The aim is to find the pressure at which the lattice parameter a of SiGeO4 (C2) equals 4.5141 Å to within 0.0300 Å. Calculations were performed with PBEsol in the unnamed plane-wave code. Within this data set, the setting takes the values 0, 3, 6 and 9 GPa only.

A first run was made at 9 GPa. It gives 4.3811 Å. Because pressure usually shortens the lattice parameters and the present value is too low, setting 3 GPa was taken next. It gave 4.7130 Å. A straight line through the last two runs reaches the target at about 6.6 GPa. The nearest available setting is 6 GPa, which gives 4.5314 Å. The deviation from the target of 4.5141 Å is within the tolerance, and the search ends after three runs.